We searched 12 films with (110) faces for one with an ionisation energy of 2.8 eV (within 0.1 eV). Candidates were calculated one after another with PBEsol in GPAW.

From earlier calculations we had the following values of band gap for the candidates.

```
candidate      crystal structure             film  band gap (eV)
GaAs(110)            zinc blende            8.0 Å          0.941
PbCl2(110)              fluorite            9.8 Å          3.366
Li2S(110)           antifluorite            8.1 Å          3.533
Ca3BN3(110)               P4/mmm           10.0 Å          0.744
CdGeP2(110)                I-42d            4.0 Å          1.234
CsKSe(110)          half-Heusler           14.2 Å          1.656
ZrHfO4(110)               I4_1/a            3.6 Å          3.633
SrTe(110)              rock salt           11.7 Å          1.355
SrCaPBr(110)              P4/mmm            6.1 Å          0.913
SiGe2Sn(110)               I-42d  6.2 Å, H-capped          1.271
Sn(110)                  diamond  6.9 Å, H-capped          0.812
K4NiPtH4(110)             P4/mmm            5.7 Å          0.390
```

Earlier results had shown that, for films with (110) faces, the band gap and ionisation energy mostly rise together, a larger band gap going with a higher ionisation energy. This informed the choice.

For Li2S(110), the first candidate, the result was 5.3 eV. Since the result was too high, we chose SrTe(110), with a smaller band gap (1.355 eV). Its result was 4.0 eV. The value was above the target. We moved to a smaller band gap and took K4NiPtH4(110) (0.390 eV), which gave 2.2 eV. A straight line through the last two results put the target at a band gap of about 0.712 eV. The nearest remaining candidate was Ca3BN3(110) (0.744 eV), which gave 2.8 eV. This crystal met 2.8 eV, which ended the search after four runs.